Control of the density of HfS2 (CdI2 type) by way of the strain along [0001] under uniaxial stress

The aim is to find the strain along [0001] under uniaxial stress at which HfS2 (CdI2 type) has a density of 6.180 g/cm³, to within 0.007 g/cm³. Each run uses CHGNet 0.3.0+D3(BJ) in the chgnet package. The accessible settings are limited to -2, -1, 0, +1 and +2 %.

Starting at 0 %, the calculation returns 6.139 g/cm³. The value so far is too low. Since stretching a crystal usually lowers its density, the next setting is −1 %. It gives 6.184 g/cm³. This meets the tolerance. The search is complete. Exactly 6.180 g/cm³ would correspond, by interpolation, to about −0.91 %.